## Pressure needed for a given mean nearest-neighbour distance in Zn2SeS (P3m1)

At which pressure does Zn2SeS (P3m1) reach a mean nearest-neighbour distance of 2.3745 Å, within 0.0009 Å? Runs with Stillinger-Weber in LAMMPS answer this. Only 0, 0.5, 1, 1.5 and 2 GPa are open for calculation.

The first calculation, at 0 GPa, returns 2.3827 Å. Current result: too high. Because pressure usually brings the atoms closer together, 1 GPa is the setting to try next. The run gives 2.3739 Å. The target is met within tolerance after two runs. No further runs.